Question: which of 10 crystals with the half-Heusler structure has a maximum atomic spin moment of 3.590 μB, within 0.100 μB? Method: r2SCAN in VASP, one candidate per run.

The volumes per atom of the candidates come from earlier calculations. They are as follows.

| candidate | volume per atom (Å³) |
|---|---|
| MnGaPt | 17.83 |
| MnAuSb | 22.08 |
| VPtSi | 16.21 |
| PdMoSi | 17.15 |
| GdNiBi | 22.84 |
| ErNiSb | 20.67 |
| AlCoAg | 17.36 |
| MnPdSb | 19.95 |
| NiMoSi | 14.45 |
| MnPtP | 16.61 |

Within crystals with the half-Heusler structure, the maximum atomic spin moment is mostly larger where the volume per atom is larger. Earlier results show this trend. It guides which candidate comes next.

The search starts with MnPdSb. The result is 4.190 μB. This is too high. A crystal with a smaller volume per atom is next: MnGaPt, with 17.83 Å³. It gives 4.065 μB. The result is above the target. The next candidate should have a smaller volume per atom. MnPtP, at 16.61 Å³, gives 3.976 μB. Above the target. The search turns to VPtSi, whose volume per atom is 16.21 Å³, a smaller value. Its result is 1.114 μB. Search closed without a match after four runs. The results so far and the search rule put the wanted volume per atom between 16.21 Å³ and 16.61 Å³. No untried candidate has a volume per atom in that interval. The closest result was that of MnPtP, at 3.976 μB.